The question is which biaxial strain in the (001) plane gives TaCuS3 (Pnma) a density of 5.989 g/cm³, within 0.010 g/cm³. It was answered by calculations with PBEsol in SIESTA. Bear in mind that we can only look at -2, -1, 0, +1 and +2 %, since those are the settings for which runs can be done here.

A first calculation at 0 % yields 5.926 g/cm³. The value so far is too low. Since stretching a crystal usually lowers its density, the next setting to try is −2 %, which gives 6.048 g/cm³. A straight line through the last two runs reaches the target at about −1.0 %. The nearest available setting is −1 %, which gives 5.989 g/cm³. That is close enough to the target of 5.989 g/cm³, and the search ends.

All runs mentioned so far are collected in the following table, in the order they were carried out.

```
strain (%)  density (g/cm³)
0                     5.926
−2                    6.048
−1                    5.989
```